Picking a crystal by change in volume per atom among selenium-doped crystals that contain sulfur

Which of 12 selenium-doped crystals that contain sulfur has a change in volume per atom of −1.02 %, within 0.10 %? The change in volume per atom is calculated with rev-vdW-DF2 in VASP 6.6.1, one candidate at a time. Known from earlier calculations, the distance to the site's neighbours of each candidate is given in the following table.

```json
[
  {"candidate": "WMo3S8", "crystal structure": "Pmm2", "defect": "Se-doped, cell of 24 atoms", "mean distance to neighbours (Å)": 2.53},
  {"candidate": "Ge4SnTe4S", "crystal structure": "R3m", "defect": "Se-doped, cell of 30 atoms", "mean distance to neighbours (Å)": 2.94},
  {"candidate": "GeSnS2", "crystal structure": "Pmn2_1", "defect": "Se-doped, cell of 32 atoms", "mean distance to neighbours (Å)": 2.77},
  {"candidate": "Zr2TiVS8", "crystal structure": "P-3m1", "defect": "Se-doped, cell of 36 atoms", "mean distance to neighbours (Å)": 2.58},
  {"candidate": "BiSI", "crystal structure": "Pnma", "defect": "Se-doped, cell of 24 atoms", "mean distance to neighbours (Å)": 2.94},
  {"candidate": "ZrSnS4", "crystal structure": "P2/m", "defect": "Se-doped, cell of 24 atoms", "mean distance to neighbours (Å)": 2.73},
  {"candidate": "Mo4Te5S3", "crystal structure": "Cm", "defect": "Se-doped, cell of 24 atoms", "mean distance to neighbours (Å)": 2.57},
  {"candidate": "SbSI", "crystal structure": "Pnma", "defect": "Se-doped, cell of 24 atoms", "mean distance to neighbours (Å)": 2.79},
  {"candidate": "SnSb2Te2S2", "crystal structure": "R3m", "defect": "Se-doped, cell of 28 atoms", "mean distance to neighbours (Å)": 2.80},
  {"candidate": "WMoTe2S2", "crystal structure": "P-6m2", "defect": "Se-doped, cell of 24 atoms", "mean distance to neighbours (Å)": 2.58},
  {"candidate": "BiSBr", "crystal structure": "Pnma", "defect": "Se-doped, cell of 24 atoms", "mean distance to neighbours (Å)": 2.94},
  {"candidate": "GeSb2S4", "crystal structure": "R3m", "defect": "Se-doped, cell of 28 atoms", "mean distance to neighbours (Å)": 2.79}
]
```

Among selenium-doped crystals that contain sulfur, earlier results show that a larger distance to the site's neighbours mostly goes with a smaller change in volume per atom. We use this to choose the next candidate.

1. First, Se-doped Mo4Te5S3 is calculated, giving 0.80 %.
2. Since the result is too high, we pick a crystal with a larger distance to the site's neighbours, namely Se-doped SnSb2Te2S2 (2.80 Å), and get −0.87 %.
3. The result is too high, so the search moves to a larger distance to the site's neighbours. For Se-doped Ge4SnTe4S, with 2.94 Å, the value is −0.98 %.

This crystal matches the target of −1.02 % within the tolerance, so it is the one we were looking for.